This section describes how I searched for the biaxial strain in the (001) plane at which the volume per atom of HfTi3O8 (Cmmm) equals 10.81 Å³ within 0.01 Å³, with calculations at the PBEsol level in VASP. Only -1, -0.5, 0, +0.5 and +1 % can be used as settings.

The first run, at 0 %, gives 10.84 Å³. I found the value to be too high. As stretching a crystal usually gives it more volume, the next setting to try was -1 %, and it gave 10.70 Å³. Since the results at -1 % and 0 % bracket the target, the next run was at -0.5 %, between the two. It yields 10.77 Å³. Between the neighbouring settings -0.5 % and 0 % the result crosses the target of 10.81 Å³, but neither run falls within the tolerance. Of the two, 0 % is closer, at 10.84 Å³. Interpolating linearly, I estimate that the target would be reached at about -0.21 %.

The following table gives the complete sequence of runs described above.

| strain (%) | volume per atom (Å³) |
|---|---|
| 0 | 10.84 |
| -1 | 10.70 |
| -0.5 | 10.77 |